This search looks for the thickness of a film with (110) faces that brings the minimum direct gap of LiGaSe2 (I-42d) to 2.748 eV, with a tolerance of 0.020 eV, using PBEsol calculations run in GPAW 26.7.0. We were able to run the calculations at 4.2, 6.2, 8.3 and 10.4 Å, and at no other settings.

Starting at 10.4 Å, we obtain 2.303 eV. The starting setting was at one end of the range, and the value it produced is too low. This leaves only settings on one side to try. We therefore continue with 8.3 Å, which yields 2.339 eV. The direction was right and the step too short. A run further on, at 6.2 Å, gives 2.344 eV. The change was in the right direction but too small, so we go on to 4.2 Å and obtain 2.737 eV. The result is close enough to the target of 2.748 eV, and the search stops after four runs.

The table below lists all runs described above, in the order in which they were made.

```
thickness (Å),minimum direct gap (eV)
10.4,2.303
8.3,2.339
6.2,2.344
4.2,2.737
```